**Finding the strain along [0001] under uniaxial stress that gives LiFeN (P6_3mc) the wanted density**

Calculations with vdW-DF-C09 in SIESTA were used to determine the strain along [0001] under uniaxial stress for which LiFeN (P6_3mc) reaches a density of 4.11 g/cm³, within 0.01 g/cm³. Calculations are available only at -1.5, -0.75, 0, +0.75 and +1.5 %, so the answer is limited to these settings.

We started at +0.75 %, which gives 4.04 g/cm³. The value so far is too low, and since stretching a crystal usually lowers its density, the next run moved to -0.75 %, which gave 4.09 g/cm³. From a straight line through the two latest points, the target should lie at about -1.35 %. The closest setting, -1.5 %, gives 4.11 g/cm³. With this the target of 4.11 g/cm³ is met within the tolerance, and the search is complete.